## Finding the biaxial strain in its plane that gives ReMo3S8 (single layer) a chosen work function

The aim is to find the biaxial strain in its plane at which ReMo3S8 (single layer) has a work function of 4.203 eV, within 0.010 eV. Each run is a PBE calculation in VASP. A run can be set up at -1, 0, +1 and +2 %, but not at any other setting.

A first run at 0 % gives 4.246 eV. The value is too high. With only one run the direction is unknown, so the next run is at +1 %. It gives 4.290 eV. A linear estimate from the last two runs points to about -1.0 %. The closest setting on offer is -1 %. It gives 4.201 eV. That lies within the tolerance around the target of 4.203 eV. The search stops here.